Among 10 crystals of space group I-42m, one is sought whose density equals 6.313 g/cm³ to within 0.200 g/cm³. Candidates are calculated in turn with PET-OMat-S, using UPET 0.3.1. As a guide, the table below gives the mean atomic mass, which is known for every candidate:

| candidate | mean atomic mass (u) |
|---|---|
| LaYTi2O6 | 42 |
| BeHg3O4 | 84 |
| SiGe2C5 | 29 |
| W3P | 146 |
| ZrZnAg2Se4 | 86 |
| CdCu2SiS4 | 49 |
| Zn2AlAgS4 | 49 |
| Cu2HgGeTe4 | 114 |
| Na4ZnHg3As4 | 88 |
| Zn2AlCuSe4 | 67 |

For crystals of space group I-42m, previous results indicate that the density is mostly higher where the mean atomic mass is higher. The choice of the next candidate is based on this trend.

W3P is calculated first and gives 16.271 g/cm³.

Being too high, this result points to a crystal with a lower mean atomic mass. The choice falls on CdCu2SiS4 (49 u), which yields 4.215 g/cm³.

On a linear estimate from the two most recent results, the target corresponds to a mean atomic mass near 66 u. The closest remaining candidate is Zn2AlCuSe4, at 67 u. Its result is 4.873 g/cm³.

Drawing a straight line through the last two points, one expects the target at a mean atomic mass of roughly 106 u. Cu2HgGeTe4, with 114 u, lies nearest to this and yields 6.394 g/cm³.

Its value lies within the tolerance, and this crystal is accordingly the one that was sought. The search required four runs.